# Finding the biaxial strain in the (001) plane that gives LaH2 (fluorite) its wanted density

Calculations with SevenNet-0 in SevenNet 0.13.0 tell us at which biaxial strain in the (001) plane the density of LaH2 (fluorite) equals 5.117 g/cm³ within 0.006 g/cm³. The available runs use 0, +1, +2 and +3 %, and nothing lies in between.

The first run, at 0 %, gives 5.193 g/cm³. So far the value is too high. We know that stretching a crystal usually lowers its density. This points to +1 % as the next setting, and it yields 5.157 g/cm³.

From a straight line through the last two points, the target lies at about +2.1 %. The nearest setting, +2 %, gives 5.118 g/cm³. The result falls within the tolerance, which completes the search.